This section shows how the pressure needed for a lattice parameter c of 13.690 Å in Li2TaNbO6 (R3) can be found by calculation. We accept a deviation of 0.010 Å and use MACE-MPA-0+D3(BJ) in MACE. In the present case, a calculation can be run at 0, 2, 4, 6 and 8 GPa only.

Our starting point is 4 GPa, which gives 13.813 Å. Our result is too high, and we use what is known to decide the next step. As pressure usually shortens the lattice parameters, the appropriate setting is 6 GPa. With it we obtain 13.751 Å. A linear estimate from the last two runs places the target near 8.0 GPa. The closest setting we can use is 8 GPa, and there the result is 13.691 Å. This lies within the tolerance, and we stop the search at this point.